Calculations with HSE06@PBE in GPAW 26.7.0 were run for WMoSeS3 (P3m1) to find the biaxial strain in the (0001) plane giving a band gap of 1.37 eV, within 0.01 eV. The geometries came from an earlier relaxation with PBE+D3(BJ). Runs could be carried out only at -4.5, -3, -1.5 and 0 %.

We started at -3 %, which gave 1.30 eV.

Because the value was too low and one run could not tell the direction, the next run was placed at -4.5 %. It gave 1.36 eV.

The value fell within the tolerance around the target of 1.37 eV, which ended the search.